Which biaxial strain in the (100) plane puts the volume per atom of Al2Cu2TeS3 (C2) at 20.162 Å³, within 0.020 Å³? Calculations with PBEsol in the unnamed plane-wave code settle it. Runs are only available at 0, +0.75, +1.5 and +2.25 %.

At 0 % the result is 19.957 Å³.
Stretching a crystal usually gives it more volume. With the current value too low, that points to +1.5 %, and the run there gives 20.175 Å³.
That is close enough, so the search stops after two runs.
For exactly 20.162 Å³, interpolation gives about +1.411 %.